Which of 10 crystals with the cubic perovskite structure has a refractive index of 1.722, within 0.040? To answer this, the refractive index is calculated for one candidate at a time with PBE in VASP. Values of the band gap, taken from earlier calculations, are shown for every candidate in the table.

```
candidate  band gap (eV)
HfGeO3             1.440
PbZrO3             2.325
SnSiO3             0.792
CsBaI3             3.503
CsCaBr3            4.384
NaTaO3             2.271
CsMgF3             6.699
SrTiO3             1.804
KNbO3              1.512
RbZnF3             3.630
```

For crystals with the cubic perovskite structure, earlier results indicate that the refractive index is mostly lower where the band gap is larger. This trend guides the choice.

As a starting point, HfGeO3 is calculated, giving a refractive index of 2.859. This is too high, so a crystal with a larger band gap comes next: CsMgF3, whose band gap is 6.699 eV. It gives 1.552. Because the last result is too low, CsCaBr3 is chosen next for its smaller band gap, 4.384 eV. It yields 1.725. That crystal meets the target of 1.722, and the search stops here.